Finding the share of Te replaced by S that gives Sc2GeTe4 (I-4m2) its desired formation energy

Calculations with LDA, performed in VASP 6.6.1, are used to locate the share of Te replaced by S at which Sc2GeTe4 (I-4m2) has a formation energy of −0.8750 eV/atom, within 0.0200 eV/atom. Within this study, a crystal can be computed at 0, 25, 50, 75 and 100 % only.

An initial run is made at 100 %, and it gives −1.5076 eV/atom. With the extreme setting of the first run giving too low a result, every remaining candidate lay on a single side of it. Of these, 50 % was tried next, and the calculation returned −1.0387 eV/atom. The two latest results, joined by a straight line, suggest about 33 %. At 25 %, the closest available value, the calculation gives −0.9274 eV/atom. The step helped but fell short, so the setting is pushed on to 0 %, giving −0.8224 eV/atom. This search finds no suitable setting. The results for the neighbouring settings 0 % and 25 % enclose −0.8750 eV/atom, though neither comes within the tolerance. The nearer result belongs to 25 %, at −0.9274 eV/atom, and a linear interpolation between the pair meets the target at about 13 %.

The following table summarises each of these runs in turn, from the first to the last.

```
share replaced (%)  formation energy (eV/atom)
100                                    −1.5076
50                                     −1.0387
25                                     −0.9274
0                                      −0.8224
```